Among 10 crystals that contain silicon, one with a band gap of 1.1 eV, within 0.2 eV, is sought. The band gap is calculated for one candidate at a time at the revPBE level with ABINIT. Structural relaxation was performed separately, using r2SCAN, before the properties were computed.

The table below lists the previously known mean atomic mass of each candidate.

| candidate | structure | mean atomic mass (u) |
|---|---|---|
| Si2GeO6 | C222 | 25.0 |
| Hf2TiMoSi4 | Pm | 76.6 |
| SiC | zinc blende | 20.0 |
| SiGeO4 | Imm2 | 27.5 |
| Si2Ge | P3m1 | 42.9 |
| Si2Sn | P3m1 | 58.3 |
| ZrSiC2 | P6_3mc | 35.8 |
| SiC | NiAs type | 20.0 |
| WSiC2 | P6_3mc | 59.0 |
| TiSiC2 | P3m1 | 25.0 |

Candidates are selected on the basis that, for crystals that contain silicon, earlier results mostly link a higher mean atomic mass with a smaller band gap. WSiC2 is calculated first and gives 0.0 eV. As the result is too low, Si2Ge is calculated next, its mean atomic mass of 42.9 u being lower. It yields 0.2 eV. A lower mean atomic mass is sought next because the value is too low, and ZrSiC2, with a mean atomic mass of 35.8 u, gives 0.9 eV. The target of 1.1 eV is thus met by this crystal, and no further candidates were examined.